The aim is the isotropic strain at which Zr (hcp) has an energy above the undeformed crystal of 43 meV/atom (tolerance 3 meV/atom). Runs were done with r2SCAN in the unnamed plane-wave code. The setting can only take the values -3, -2.5, -2, -1 and -0.5 %.

Starting at -3 % gives 60 meV/atom. The last value is too high, and the energy rises as the crystal is deformed further. The next setting is therefore -2 %, with a result of 26 meV/atom.

The target is bracketed by -3 % and -2 %. At -2.5 %, between the two, the result is 42 meV/atom. This meets the target within the tolerance. Total: three runs.